The question was which biaxial strain in the (001) plane gave Ge6Te5S (P1) a density of 6.07 g/cm³, within 0.01 g/cm³. It was answered with calculations using PBEsol in GPAW. Only the settings 0, +0.5, +1 and +1.5 % were available for the runs.

Starting at 0 %, the calculated value was 6.10 g/cm³.

Because stretching a crystal usually lowers its density, a result that was too high indicated which side to search next. The workflow ran +0.5 % and obtained 6.07 g/cm³. With the result within the tolerance around the target of 6.07 g/cm³, the search was complete after two runs.